## Sc (Pm-3m): pressure as controlled by volume per atom

Target: a pressure of -1.3 GPa ± 0.5 GPa for Sc (Pm-3m). The setting varied is volume per atom, and each run is an r2SCAN calculation in VASP. The available settings are limited to 22.867, 25.984, 28.064 and 29.103 Å³.

The first run, at 22.867 Å³, gives 5.6 GPa.
The value so far is too high. Since a smaller volume means a higher pressure, the next run used 25.984 Å³, which gave -0.1 GPa.
Still short of the target, though heading the right way. Continuing to 29.103 Å³ gives -3.4 GPa.
A straight line through the last two runs reaches the target at about 27.1 Å³. The nearest available setting is 28.064 Å³, which gives -2.4 GPa.
The search closes with no setting found. 28.064 Å³ gives the closest result, -2.4 GPa, and is one of the two neighbouring settings 25.984 Å³ and 28.064 Å³ whose results bracket -1.3 GPa. Joining those results with a straight line gives about 27.1 Å³ for the target.